I looked for the biaxial strain in the (10-10) plane that brings the minimum direct gap of ScInO3 (R3c) to 2.95 eV, within 0.01 eV, using PBE in SIESTA 5.4.2. The structures themselves come from an earlier relaxation with PBEsol, not with the method used here. For reference, the setup only allows runs at -1.5, -0.75, 0, +0.75 and +1.5 %.

At 0 %, the first calculation comes out at 2.89 eV. That's too low, and from one run there's no telling which way to go, so the second run is at −1.5 %. It gives 2.95 eV. Good enough, as it's inside the tolerance, and the search ends there.